**Finding the pressure that gives YAlO3 (P3m1) a desired volume per atom**

The question addressed here is at which pressure the volume per atom of YAlO3 (P3m1) reaches 10.87 Å³, within 0.03 Å³, and it is answered by PET-OMAD-S+D3(BJ) calculations in UPET. Calculations are available only at 0, 2, 4 and 6 GPa, so the answer can be given only in terms of these settings.

The first run, at 0 GPa, gives 11.44 Å³. It is established that pressure lowers the volume per atom. As the value found up to this point is too high, the search continued at 4 GPa, where the calculation gave 11.03 Å³. A straight line through the last two runs reaches the target at about 5.6 GPa. The nearest available setting is 6 GPa, which gives 10.87 Å³. This lies within the tolerance of the target, and the search therefore ends here.

All of the calculations mentioned in this section are gathered in the following table, which preserves the order in which they were made.

| pressure (GPa) | volume per atom (Å³) |
|---|---|
| 0 | 11.44 |
| 4 | 11.03 |
| 6 | 10.87 |